The pressure is varied until the mean nearest-neighbour distance of WSnSe4 (Pmn2_1) comes to 2.549 Å, within 0.001 Å. The runs use rev-vdW-DF2 in VASP. The search is limited to the settings 0, 1, 2 and 4 GPa, since runs are possible there and nowhere else.

The search starts at 0 GPa. The result is 2.553 Å. So far the result is too high. It is known that pressure usually brings the atoms closer together. This points to 2 GPa as the next setting, which gives 2.546 Å. Drawing a straight line through the last two results puts the target near 1.1 GPa. The next run is at 1 GPa, the nearest setting available, and gives 2.549 Å. This is within the tolerance. The search is complete.